**Which strain along [001] under uniaxial stress gives Ba2TiSnO6 (P4/mmm) the wanted band gap**

Target: a band gap of 2.463 eV ± 0.005 eV for Ba2TiSnO6 (P4/mmm), by adjusting the strain along [001] under uniaxial stress. Calculations: PBEsol, VASP 6.6.1. Settings available for runs: -1, 0, +1 and +2 %. Intermediate values are not covered.

A first run at 0 % yields 2.499 eV.

The value is too high. With a single point the direction is unclear, so we try -1 %, which gives 2.530 eV.

From a linear estimate the target lies at about +1.2 %. Running at the nearest setting, +1 %, yields 2.464 eV.

That is close enough to the target of 2.463 eV, and no further runs are needed.